### Screening of crystals that contain silver for density

The search seeks, among 12 crystals that contain silver, one with a density of 8.0 g/cm³ to within 0.1 g/cm³, calculating each candidate in turn with CHGNet 0.3.0 in the chgnet package.

The mean atomic mass of each candidate is already known:

```
candidate    structure  mean atomic mass (u)
Hf2AgSbO6           R3                    68
NaLi4Ag3S4       P-43m                    42
ScInAg2        Heusler                    94
InAgO3             R3m                    54
AlNi2Ag          F-43m                    63
AgSn2SbO6           R3                    56
CuAg7O4           R-3m                    74
ZnAg2SnS4        I-42m                    66
AlGa2Ag3O6        C2/m                    49
AgF          rock salt                    63
Ag3Au       Cu3Au type                   130
MgAg3C           Pm-3m                    72
```

Among crystals that contain silver, a higher mean atomic mass has mostly gone with a higher density in earlier results. The choice of candidates follows this rule.

Ag3Au is taken first and gives 12.0 g/cm³. To lower the result, CuAg7O4, with a lower mean atomic mass of 74 u, is calculated next: 6.8 g/cm³. The last two results, joined by a straight line, point to a mean atomic mass near 87 u. Among those left, ScInAg2 at 94 u is closest, and it gives 7.9 g/cm³. It is thus the crystal sought, found after three runs.